For Pt2SiGe (Pmn2_1), the pressure is sought at which the lattice parameter a comes to 3.573 Å (within 0.007 Å). The runs use MACE-MPA-0 in MACE 0.3.16. Only the settings 0, 5, 10 and 20 GPa are available for runs.

First run: 0 GPa, giving 3.642 Å.

10 GPa is chosen next, because the value is too high and pressure usually shortens the lattice parameters. It gives 3.569 Å. That is within the tolerance. The search stops here, after two runs.